## Finding the biaxial strain in the (100) plane that gives Co5Pd3 (Pm) the wanted volume per atom

Using SevenNet-l3i5 in SevenNet, we looked for the biaxial strain in the (100) plane at which the volume per atom of Co5Pd3 (Pm) comes to 12.889 Å³, allowing a deviation of 0.005 Å³. The available runs are restricted to -1, -0.5, 0, +0.5 and +1 %, and intermediate settings were not computed.

The first run, at 0 %, gives 12.840 Å³. It is known that stretching a crystal usually gives it more volume. As the value so far is too low, the search turned to +1 %, where the result was 12.902 Å³. Since the results at 0 % and +1 % bracket the target, the next run was at +0.5 %, in between. It gives 12.889 Å³. This lies within the tolerance around the target of 12.889 Å³, so the search ends after three runs.